### Which of the crystals of space group P-6m2 has the wanted Fermi velocity

This section describes a search among 13 crystals of space group P-6m2 for a Fermi velocity of 6.109 ×10⁵ m/s, allowing 0.200 ×10⁵ m/s. Candidates are calculated one at a time with WC in Elk. The atomic positions and cell shapes had already been relaxed with PBEsol before the present calculations. The known values of the mean atomic mass for all candidates are collected in the table below.

```
candidate  mean atomic mass (u)
TiMoN2                     43.0
TiTaSi2                    71.2
TiNbN2                     42.2
NiPtRu2                   114.0
BaAuAs                    136.4
NiRu2Mo                    89.2
AgAu2Sn                   155.1
LaPtSb                    151.9
TiWN2                      64.9
AlAu2Sn                   134.9
HfMoN2                     75.6
SrPtSb                    134.8
NiIrRu2                   113.3
```

For crystals of space group P-6m2, earlier results indicate that the Fermi velocity is mostly higher where the mean atomic mass is higher. The choice of candidates follows this trend.

For AlAu2Sn, the first candidate, the calculation yields 10.758 ×10⁵ m/s. Too high. Following the rule of thumb, we move to a lower mean atomic mass and calculate TiWN2 (64.9 u), which gives 2.393 ×10⁵ m/s. A straight line through the last two results puts the target at a mean atomic mass of about 96.0 u. Of the candidates left, NiRu2Mo comes nearest, at 89.2 u, and it gives 3.113 ×10⁵ m/s. This is too low, so the next candidate should have a higher mean atomic mass. We take SrPtSb, with a mean atomic mass of 134.8 u, and obtain 6.217 ×10⁵ m/s. This time the target is met. SrPtSb gives 6.217 ×10⁵ m/s, found after four runs.